Calculations with r2SCAN in VASP are used to find out at which biaxial strain in the (001) plane the volume per atom of Sr2CaRuO6 (I4/m) equals 13.358 Å³, within 0.020 Å³. Only the following settings are available for runs: -2.4, -1.6, -0.8 and 0 %.

At 0 %, the starting point, the result is 13.633 Å³. Our current result is too high. We know that stretching a crystal usually gives it more volume, and this tells us to move to −0.8 %. There the value is 13.491 Å³.

Drawing a straight line through the last two results, we expect the target near −1.55 %. We run at −1.6 %, the closest setting available, and obtain 13.351 Å³. We have reached the target of 13.358 Å³ within the tolerance, which ends the search.

For reference, all runs are collected in the following table in the order they were made.

| strain (%) | volume per atom (Å³) |
|---|---|
| 0 | 13.633 |
| −0.8 | 13.491 |
| −1.6 | 13.351 |